For Cr2AlC (P6_3/mmc), the volume per atom depends on the biaxial strain in the (0001) plane. Using PBE in VASP 6.6.1, we search for the biaxial strain in the (0001) plane that gives 10.896 Å³, within 0.020 Å³. Consider only -2.25, -1.5, -0.75 and 0 %, since runs at any other setting are not possible here.

Start with 0 %. The result is 11.113 Å³. The current result is too high. It is known that stretching a crystal usually gives it more volume. The search therefore moves to -0.75 %, which gives 10.997 Å³. A linear estimate based on the last two runs gives about -1.40 %. At -1.5 %, the nearest available setting, the result is 10.883 Å³. The tolerance is satisfied, and the search is complete.

The runs described above are listed below in the order in which they were made.

```
strain (%),volume per atom (Å³)
0,11.113
-0.75,10.997
-1.5,10.883
```